Screening crystals that contain copper by minimum direct gap

Our aim was to identify, among 16 crystals that contain copper, a crystal with a minimum direct gap of 0.5 eV to within 0.1 eV. Each candidate's minimum direct gap was calculated in turn with HSE06 in VASP.

We started from the known mean atomic mass of all candidates, given in the table below.

```
candidate	structure	mean atomic mass (u)
CaCu2S2	P-3m1	46.3
CuInS2	I-42d	60.6
LaCuO2	P6_3/mmc	58.6
VCuO3	R-3	32.5
NbCu3Te4	I-42m	99.2
GaCuS2	R-3m	49.3
LaAlCu2O4	C2/m	44.6
Cu2O	Pn-3m	47.7
AlCuSe2	P6_3/mmc	62.1
GaCuO2	R-3m	41.3
CuAgHgSiTe4	I-4	113.8
Mg2ScCuS4	I-42m	35.7
CaCu2Te2	P-3m1	84.5
Cu2HgSnSe4	I-4	95.3
Cu2ZnSnSe4	I-4	78.4
CdCu2GeSe2S2	C2	66.8
```

Earlier results for crystals that contain copper show that those with a higher mean atomic mass mostly have a smaller minimum direct gap, and this was used to guide the choice of candidates.

Our starting point was GaCuS2, for which the calculation gave 2.5 eV. This is too high, so we turned next to a crystal with a higher mean atomic mass, namely Cu2HgSnSe4, whose mean atomic mass is 95.3 u. It gave 0.4 eV. The search therefore stopped with this crystal as the one being looked for.